Using rVV10 in the unnamed plane-wave code, we searched for the pressure at which the lattice parameter a of SiH9C3Cl (P2_1/m) came to 5.77 Å, within 0.03 Å. We were able to run the calculations at 0, 2, 4 and 8 GPa and at no other settings.

A first run was made at 2 GPa. It gave 5.85 Å.

At this point the value was too high. From physics, pressure usually shortens the lattice parameters. Following this, 4 GPa was run next and gave 5.70 Å.

The results for 2 GPa and 4 GPa, two neighbouring settings, bracketed 5.77 Å, but neither was close enough. The search therefore ended without a match. 4 GPa was the closest, giving 5.70 Å, and a straight line between the two points crossed the target near 3.1 GPa.